Using PBEsol+SOC in VASP, I searched for the biaxial strain in its plane at which TaS2 (single layer) has a mean nearest-neighbour distance of 2.4676 Å, with a tolerance of 0.0020 Å. It should be said that runs could only be carried out at 0, +1, +2 and +4 %, and no intermediate settings were considered.

Starting at 0 % gives a value of 2.4605 Å. It is known that stretching a crystal usually moves its atoms apart. As the result up to this point was too low, this pointed towards +1 %, which gave 2.4686 Å. The result is within the tolerance of the target, so the search finished after two runs. If the runs are interpolated, a value of exactly 2.4676 Å would occur at roughly +0.88 %.